The question was which of these 9 crystals that contain silver reaches a maximum zone-centre phonon frequency without LO shift of 327.35 cm⁻¹, give or take 7.00 cm⁻¹. I worked through them one by one with PBE in VASP 6.6.1. Earlier calculations give the volume per atom for each candidate, as follows:

```
candidate	structure	volume per atom (Å³)
AgSe	zinc blende	26.535
Hf2CdAg	P4mm	20.856
Na3Ag2F5	Immm	14.283
CuAg3Sn4	P-3m1	22.723
AgHgO	half-Heusler	17.277
Ag3Pd	Cmmm	17.081
AgW	CsCl type	16.643
Li7AgO4	P-43m	9.564
AgMo3	Pm-3n	16.022
```

From what we already know about crystals that contain silver, a lower maximum zone-centre phonon frequency without LO shift usually comes with a larger volume per atom. That guided the next pick.

I began with Hf2CdAg and found a maximum zone-centre phonon frequency without LO shift of 155.25 cm⁻¹.

That was too low. I tried AgMo3 next, with a volume per atom of 16.022 Å³, which is smaller, and found 221.52 cm⁻¹.

Too low. Next I took Na3Ag2F5, whose volume per atom is smaller (14.283 Å³), and got 325.32 cm⁻¹.

So this is the crystal I was looking for, and I stopped after three runs.